## Crystals of space group Pmm2: selection by volume per atom

Among 11 crystals of space group Pmm2, a crystal is sought whose volume per atom is 28.9 Å³, within 1.0 Å³. Each candidate is calculated in turn with PET-MAD-S 1.6, using UPET.

The following table lists the mean atomic mass of each candidate, which is already known.

\begin{tabular}{lr}
\hline
candidate & mean atomic mass (u) \\
\hline
Si5Ge2C5 & 28.8 \\
NaLaAl2Ge2 & 60.2 \\
AlInBiAs & 106.4 \\
Y2ScZn8In & 71.7 \\
CsLaTeSe & 119.6 \\
Si3Ge2PbC2 & 57.6 \\
Al4Sb2AsP & 57.2 \\
CdPb3Te3S & 143.6 \\
Al3InSb2As2 & 73.6 \\
GeSn & 95.7 \\
Zr2HfTiO8 & 44.7 \\
\hline
\end{tabular}

Among crystals of space group Pmm2, a higher mean atomic mass has in earlier results mostly gone with a larger volume per atom. The search makes use of this. Starting with Si5Ge2C5, the result is 12.2 Å³. As the value is below the target, Al3InSb2As2 is tried next, having a higher mean atomic mass (73.6 u). It yields 27.4 Å³. Since the result is too low, GeSn is chosen next for its higher mean atomic mass of 95.7 u. The result is 29.1 Å³. With the target at 28.9 Å³, this result is close enough, and the search concludes with this crystal.